# Search over share of Si replaced by Al for a chosen density of CoSi (P2_13)

At which share of Si replaced by Al does the density of CoSi (P2_13) come to 6.565 g/cm³, within 0.040 g/cm³? The search answers this with PBEsol calculations in the unnamed code. Calculations are available only at 0, 37.5, 50, 75 and 100 %.

The starting point is 50 %. There the value is 6.441 g/cm³. This value is too low. One run does not show which way to go. A second run is therefore made at 37.5 %. It gives 6.543 g/cm³. The target of 6.565 g/cm³ is reached within the tolerance. The search ends after two runs.